### Screening crystals that contain tin for a target maximum zone-centre phonon frequency without LO shift

We are given 14 crystals that contain tin and wish to find one whose maximum zone-centre phonon frequency without LO shift lies within 10.00 cm⁻¹ of 338.27 cm⁻¹. The maximum zone-centre phonon frequency without LO shift is computed for a single candidate at a time, with PET-MAD-S 1.6 in UPET 0.3.1.

The table below gives the mean nearest-neighbour distance of each candidate, taken from earlier calculations.

```json
[
  {"candidate": "TiWSn4", "structure": "Fdd2", "mean nearest-neighbour distance (Å)": 2.824},
  {"candidate": "Sn2SbI", "structure": "P4/mmm", "mean nearest-neighbour distance (Å)": 3.184},
  {"candidate": "SiGeSn2", "structure": "C222", "mean nearest-neighbour distance (Å)": 2.793},
  {"candidate": "LiCdPdSn", "structure": "F-43m", "mean nearest-neighbour distance (Å)": 2.832},
  {"candidate": "PtSnTe2S2", "structure": "Cm", "mean nearest-neighbour distance (Å)": 2.553},
  {"candidate": "Ge4Sn3Te7", "structure": "C2/m", "mean nearest-neighbour distance (Å)": 2.990},
  {"candidate": "CsCuSnN2", "structure": "P-4m2", "mean nearest-neighbour distance (Å)": 2.348},
  {"candidate": "Sn3TeSe2", "structure": "C2/c", "mean nearest-neighbour distance (Å)": 2.995},
  {"candidate": "Sc2SnTe2S2", "structure": "I-4m2", "mean nearest-neighbour distance (Å)": 2.701},
  {"candidate": "PtSnO2", "structure": "R-3m", "mean nearest-neighbour distance (Å)": 2.072},
  {"candidate": "Cu2ZnSnSe4", "structure": "I-42m", "mean nearest-neighbour distance (Å)": 2.441},
  {"candidate": "CuAg5Sn2", "structure": "Pm", "mean nearest-neighbour distance (Å)": 2.871},
  {"candidate": "Sn8Pb2Te5Se5", "structure": "Cm", "mean nearest-neighbour distance (Å)": 2.986},
  {"candidate": "Zn2Sn2AsP3", "structure": "C2", "mean nearest-neighbour distance (Å)": 2.426}
]
```

Among crystals that contain tin, a larger mean nearest-neighbour distance has mostly gone with a lower maximum zone-centre phonon frequency without LO shift in earlier results, and this guides which candidate to try.

Take PtSnTe2S2 first. Its calculated maximum zone-centre phonon frequency without LO shift is 306.53 cm⁻¹. To bring the value up, we move to Cu2ZnSnSe4, whose mean nearest-neighbour distance of 2.441 Å is smaller. Its result is 215.54 cm⁻¹. The value for Cu2ZnSnSe4 lies further from the target than before. The mean nearest-neighbour distance is evidently not all that counts, and we proceed. Since the value is too low, we choose PtSnO2, with a smaller mean nearest-neighbour distance of 2.072 Å, and obtain 483.25 cm⁻¹. The straight line through the last pair of results reaches the target at a mean nearest-neighbour distance of about 2.272 Å. We therefore take CsCuSnN2, whose mean nearest-neighbour distance is 2.348 Å, and find 415.50 cm⁻¹. Since the value is too high, we choose Zn2Sn2AsP3, with a larger mean nearest-neighbour distance of 2.426 Å, and obtain 331.84 cm⁻¹. This is the crystal we were looking for, so the search ends here.